Share of Co replaced by Ni as a control on the density of Ti3Co3Si2Ge (P-6)

Our target is a density of 6.384 g/cm³ for Ti3Co3Si2Ge (P-6), within 0.006 g/cm³. We vary the share of Co replaced by Ni and calculate each setting with PBEsol in GPAW. Runs are available at 0, 33.3, 66.7 and 100 % and at no other setting, so the answer must be one of these.

We begin at 100 %, which gives 6.345 g/cm³. Our first choice is the setting at one end of the range, and the result is too low. Only one side is left to search. We continue with 66.7 %, which gives 6.381 g/cm³. That value lies close enough to the target, 6.384 g/cm³, and we stop after two runs.